# Dependence of the band gap of AlP (wurtzite) on pressure

The aim is to find the pressure for which AlP (wurtzite) has a band gap of 1.77 eV, to within 0.01 eV. Calculations with PBEsol, carried out in Quantum ESPRESSO, serve this purpose. For this purpose, computations are limited to the values 0, 2, 4 and 8 GPa.

An initial calculation at 0 GPa yields 1.82 eV. A result above the target at the outermost setting leaves only one direction open for the search. The calculation proceeds to 2 GPa, which gives 1.79 eV. Drawing a straight line through the two most recent runs gives an estimate of about 3.3 GPa. Of the available settings, 4 GPa lies nearest, and the run there gives 1.77 eV. With this result the target of 1.77 eV is met within the tolerance, and the search is complete.